Calculations with PBE in the unnamed code seek the pressure at which the band gap of AlP (zinc blende) equals 1.09 eV, within 0.03 eV. The possible settings are -2, -1, 0, 0.9, 2.1, 4.5, 9, 15, 22.5 and 30 GPa. Values between them were not calculated.

A first calculation at 0 GPa yields 1.63 eV. This is too high. One run does not show which way to go. A second run is made at −1 GPa. It gives 1.66 eV. A straight line through the last two runs reaches the target at about 18.00 GPa. The nearest available setting is 15 GPa. It gives 1.34 eV. A linear estimate from the last two runs puts the target near 27.50 GPa. The closest setting is 30 GPa, which gives 1.10 eV. This is close enough to the target. The search took four runs in all.